**AlInCu2O4 (C2/m): strain along [010] under uniaxial stress required for a target transverse strain**

Calculations with PET-MAD-S 1.6 in UPET determine at which strain along [010] under uniaxial stress the transverse strain of AlInCu2O4 (C2/m) reaches 0.329 % within 0.030 %. Computations were restricted to -1.6, -0.8, +0.8 and +1.6 %.

The first run, at -0.8 %, gives 0.169 %.

Because a crystal that is stretched in one direction usually shrinks across it, a value that is too low calls for -1.6 %. This gives 0.335 %.

This meets the target within tolerance, which ends the search.